Which of 15 crystals that contain tin has a band gap of 1.79 eV, within 0.08 eV? The band gap is calculated for one candidate at a time with PW91 in GPAW 26.7.0. The following table gives the formation energy of the candidates, taken from earlier calculations.

| candidate | formation energy (eV/atom) |
|---|---|
| CuRh2Sn (Heusler) | -0.324 |
| SnGeSiC (R3m) | 0.371 |
| Tl2SnAs2S6 (P-3) | -0.319 |
| MnRh2Sn (Heusler) | -0.389 |
| Si2Ge5Sn (P3m1) | 0.063 |
| K4SnTe4 (P-43m) | -0.786 |
| K4SnS4 (P-43m) | -0.987 |
| KScSn2O6 (Pmm2) | -2.014 |
| SnSiO4 (F-43m) | -1.977 |
| CuAuSnBi (P3m1) | -0.054 |
| AgPdSnSb (P3m1) | -0.231 |
| MgSnN2 (I-42d) | -0.359 |
| SnSiO4 (Cmmm) | -2.007 |
| Mg2Sn (antifluorite) | -0.221 |
| ZnSn2SeS2 (P3m1) | -0.442 |

Earlier results for crystals that contain tin show that those with a higher formation energy mostly have a smaller band gap. This rule guides the choice of the next candidate.

The first calculation is for SnSiO4 (F-43m) and gives 2.85 eV. To lower the result, we choose a higher formation energy. The candidate K4SnS4 (-0.987 eV/atom) gives 1.81 eV. No further crystals need to be checked, because this result is within the tolerance. This crystal is the one that was looked for.